# Search over strain along [010] under uniaxial stress for a target volume per atom of Ni3Pt (Pmmm)

At which strain along [010] under uniaxial stress does Ni3Pt (Pmmm) reach a volume per atom of 11.73 Å³, within 0.01 Å³? This is determined by calculations with PBEsol in VASP. The data set contains runs at 0, +0.8, +1.6 and +2.4 % and at no other settings.

The search starts at 0 %, which gives 11.68 Å³. The current value is too low. Since stretching a crystal usually gives it more volume, the next setting is +1.6 %, which gives 11.74 Å³. The result matches 11.73 Å³ within the tolerance. The search ends after two runs. An exact value of 11.73 Å³ corresponds, by interpolation, to about +1.333 %.